This section looks for the strain along [100] under uniaxial stress that gives Ti3Co2NiSi3 (Amm2) a uniaxial stress of -4.412 GPa, within 0.400 GPa. All runs use PET-OMat-S in UPET 0.3.1. Calculations are available only at -3, -1.5, +1.5 and +3 %.

The first run is at -1.5 %. It gives -2.083 GPa.

A result that is too high calls for a change of setting. The change is chosen because more stretching needs more tensile stress. -3 % is taken next. It yields -4.169 GPa. The tolerance is met. The search took two runs in total.